Search for a chosen ionisation energy among films that contain oxygen

An ionisation energy of 7.49 eV, within 0.07 eV, is sought among 11 films that contain oxygen. Candidates are calculated one after another with rev-vdW-DF2 in VASP. Structure relaxation was done earlier, with r2SCAN.

For each candidate, the band gap was calculated earlier. These values appear below.

| candidate | crystal structure | film | band gap (eV) |
|---|---|---|---|
| Sc2O3(100) | C2/m | 22.5 Å | 3.76 |
| ZnCdO2(11-20) | P3m1 | 10.1 Å | 0.63 |
| Ta2O5(010) | Pmmn | 19.5 Å | 1.05 |
| ZrHfO4(010) | Pc | 5.2 Å | 3.91 |
| SiGeO4(001) | P2_1/c | 9.4 Å | 2.67 |
| Zn3SO2(110) | Cmc2_1 | 15.3 Å | 1.59 |
| GeSnO4(010) | Cmmm | 6.6 Å | 1.39 |
| CdGeO3(11-20) | R-3c | 5.3 Å | 1.20 |
| CaMoO4(001) | I4_1/a | 5.7 Å | 3.62 |
| SnSiO4(010) | Cmmm | 16.1 Å | 1.58 |
| Ga2O3(0001) | R-3c | 4.5 Å | 2.22 |

In films that contain oxygen, the band gap and the ionisation energy mostly rise together, as earlier results show. Those with a larger band gap thus tend to have a higher ionisation energy. This guided the search.

1. SiGeO4(001) is calculated first. Its ionisation energy comes out as 7.35 eV.
2. The value is too low. The search moves to a larger band gap. CaMoO4(001), with 3.62 eV, gives 7.53 eV.

This crystal is the one sought. The search needed two runs in total.